Calculations with PBEsol in SIESTA 5.4.2 were used to find the biaxial strain in the (0001) plane at which GaBP2 (P3m1) has a density of 3.732 g/cm³, within 0.010 g/cm³. Calculations are available only at 0, +1.2, +2.4 and +3.6 %.

The starting point was +2.4 %, which gave 3.583 g/cm³. So far the result is too low. It is known that stretching a crystal usually lowers its density. The search therefore moves to +1.2 %. There the value is 3.657 g/cm³.

From the last two runs, a linear estimate puts the target at about 0.0 %. The run at the nearest setting, 0 %, yielded 3.734 g/cm³. This meets the tolerance. In total, the search required three runs.